For ZrHfO4 (Pmmn), the question is which biaxial strain in the (001) plane yields a band gap of 3.95 eV within 0.03 eV. Calculations with vdW-DF-cx, carried out in SIESTA, provide the answer. Before these calculations, the crystal structures had been relaxed with PBEsol. Calculations are available only at the following settings: -2, -1, 0, +1 and +2 %.

We begin at 0 %, where the calculation yields 4.15 eV.

Being above the target, this result calls for a second run to fix the direction. At +1 %, the value is 3.94 eV.

This meets the target of 3.95 eV within the tolerance, which concludes the search after two runs.